The strain along [100] under uniaxial stress at which HfTiV2O8 (Cmm2) reaches a given maximum atomic spin moment

To find the strain along [100] under uniaxial stress at which HfTiV2O8 (Cmm2) has a maximum atomic spin moment of 1.13 μB (within 0.01 μB), calculations were run with PBE using GPAW 26.7.0. The data set contains runs for -2.4, -1.2, 0, +1.2 and +2.4 %, and for no other settings.

Starting at 0 %, the calculation gives 1.17 μB. This is too high. With one run it is not yet clear which way to go, so a second run is made at -2.4 %. It gives 1.25 μB. A straight line through the last two runs reaches the target at about +1.2 %. The nearest available setting is +1.2 %, which gives 1.13 μB. Since this falls within the tolerance, the search is complete.